Using UPET 0.3.1 with PET-OMat-S, we vary the biaxial strain in the (001) plane for Ba4BiSb (I4mm) until its density comes to 5.452 g/cm³, within 0.010 g/cm³. The setting can take the values -3, -2, -1 and 0 %, and runs at intermediate settings are not possible.

A first run at -2 % yields 5.530 g/cm³.

The value so far is too high. Since stretching a crystal usually lowers its density, the next run moves to -1 %. It gives 5.446 g/cm³. That meets the target of 5.452 g/cm³ within the tolerance. The search ends after two runs.